### Finding the pressure that gives Mn2CoNi (Pmmm) the wanted mean nearest-neighbour distance

Goal: a mean nearest-neighbour distance of 2.404 Å for Mn2CoNi (Pmmm), within 0.002 Å, by tuning the pressure. Calculations: PBEsol in SIESTA 5.4.2. My runs have to be done at one of 0, 4, 8 and 12 GPa.

Starting at 12 GPa, I get 2.393 Å. The current value is too low, and pressure usually brings the atoms closer together. That points me to 8 GPa, which came out at 2.403 Å. This is within tolerance, so the search ends after two runs.